This search covers 12 crystals of three elements. The target is a volume per atom of 25.625 Å³, within 0.900 Å³, calculated with PBE in GPAW for one candidate at a time. The following table lists the mean atomic mass of each candidate, which is already known.

```
candidate              mean atomic mass (u)
BaSrIn6 (Fm-3m)                         114
TaNb3C4 (Pm-3m)                          63
ScNiBi (half-Heusler)                   104
CuBiTe2 (P3m1)                          132
Al3As2P (C222)                           44
MnCoO2 (I4_1/amd)                        36
Sc2PBr3 (P4/mmm)                         60
AlPO4 (P2_1)                             20
TiSi7C8 (P3m1)                           21
AlBAs2 (P-4m2)                           47
ZnCdBi4 (F222)                          169
GeCO4 (Cc)                               25
```

Earlier results for crystals of three elements show that those with a higher mean atomic mass mostly have a larger volume per atom. This guides the choice of candidates.

First, Al3As2P is calculated, giving 22.654 Å³. The result falls short of the target, so the search turns to a higher mean atomic mass. With Sc2PBr3, whose mean atomic mass is 60 u, the value is 25.596 Å³. This crystal is the one sought, and the search ends here.